# Protocol: the biaxial strain in the (100) plane needed for a target volume per atom of HfTaSe4 (P2/m)

I want to find the biaxial strain in the (100) plane at which HfTaSe4 (P2/m) has a volume per atom of 21.616 Å³, within 0.090 Å³. For this, I run PBE+D3(BJ) calculations in the unnamed plane-wave code. I can run the calculations only at the following settings: -2.4, -1.2, 0, +1.2 and +2.4 %.

My first calculation is at -1.2 %, with a result of 21.984 Å³. The last run left the value too high. Given that stretching a crystal usually gives it more volume, the next setting should be -2.4 %. With it I get 21.558 Å³. The result lies within the tolerance. I end the search after two runs. Interpolating the results, exactly 21.616 Å³ corresponds to about -2.24 %.